This section shows how the biaxial strain in the (001) plane needed for an in-plane stress of 0.5 GPa in AsSI (Pnma) can be found by calculation. We accept a deviation of 0.1 GPa and use r2SCAN+D3(BJ) in GPAW 26.7.0. In the present case, a calculation can be run at -2, -1, +1 and +2 % only.

To begin with, we try -1 %, and the result is -0.5 GPa. Our result is too low, and we use what is known to decide the next step. As more stretching needs more tensile stress, the appropriate setting is +1 %. With it we obtain 0.5 GPa. The value agrees with the target of 0.5 GPa within the tolerance, which concludes the search after two runs.